This section seeks, among 10 crystals of space group Cm, one whose volume per atom is 31.1 Å³ within 0.7 Å³. Each candidate is calculated in turn with LDA in CP2K.

The following table gives the known mean atomic mass of every candidate.

```
candidate,mean atomic mass (u)
Mg2Zn2CdO5,37
Bi2Sb2Te5S,133
CoMoSe2S2,63
Cd3SeS2,80
Zn2AlAgSO3,43
AlIn2AsN2,60
AlGaIn2N4,48
Bi2TeSe2,141
Ga2TeSe,87
Ge2SnTe3,108
```

As earlier results for crystals of space group Cm show, those with a higher mean atomic mass tend to have a larger volume per atom, which serves as a guide in choosing candidates.

The first candidate is Mg2Zn2CdO5, with a volume per atom of 12.4 Å³.

The result is too low, so the next candidate should have a higher mean atomic mass: Bi2Sb2Te5S, at 133 u, which gives 30.9 Å³.

Since the result is close enough to the target of 31.1 Å³, this is the crystal sought, found after two runs.